Adjusting pressure to reach a target change in volume per atom for K3NaS2O8 (P-3m1)

Goal: a change in volume per atom of -13.0 % for K3NaS2O8 (P-3m1), within 0.5 %, by adjusting the pressure. All runs use PET-MAD-S 1.6 in UPET 0.3.1. Only the following settings can be used for a run: 2.5, 5, 7.5 and 10 GPa.

My first run is at 10 GPa and gives -15.5 %. Run one was made at the extreme setting and fell short of the target. With the remaining settings all on one side, 5 GPa came next. Its result was -9.7 %.

From the last two runs, a linear estimate gives roughly 7.8 GPa. I use 7.5 GPa, as close as the settings allow, and get -12.9 %. The value is within the tolerance, which completes the search in three runs.